Finding the biaxial strain in the (0001) plane at which Al3AsP2 (P-3m1) reaches a target mean nearest-neighbour distance

Here the biaxial strain in the (0001) plane is varied until the mean nearest-neighbour distance of Al3AsP2 (P-3m1) comes to 2.555 Å, allowing 0.003 Å either way. Each run is an r2SCAN calculation in GPAW 26.7.0. Of all the settings one might want, only 0, +1, +2 and +3 % can actually be computed.

I started at 0 %, which gives 2.537 Å.

Here it helps to recall that stretching a crystal usually moves its atoms apart. The value is currently too low, so the next run uses +2 % and gives 2.563 Å.

From a straight line through the two most recent results, the target should be at about +1.4 %. The run at +1 %, as close as possible to that, gives 2.550 Å.

No setting hits the target. The target of 2.555 Å lies between the results for +1 % and +2 %, which are neighbouring settings, but neither result is within tolerance. The closest is +1 %, with 2.550 Å. A straight line between the two results reaches the target at about +1.4 %.